The aim is to find the biaxial strain in the (11-20) plane at which the Fermi velocity of CrN (WC type) comes to 3.28 ×10⁵ m/s, within 0.01 ×10⁵ m/s. Calculations with TPSS in VASP are used for this. Before these calculations, the structures were relaxed with PBE, which is not the method used here. Runs can be carried out at the following settings only: -2.4, -1.2, 0, +1.2 and +2.4 %.

The first run, at −2.4 %, gives 3.34 ×10⁵ m/s.

The first value, obtained at the extreme setting, exceeds the target. Only one side is left open, and the next run, with 0 %, gives 3.28 ×10⁵ m/s. Since this is within the tolerance, the search is closed, having taken two runs in total.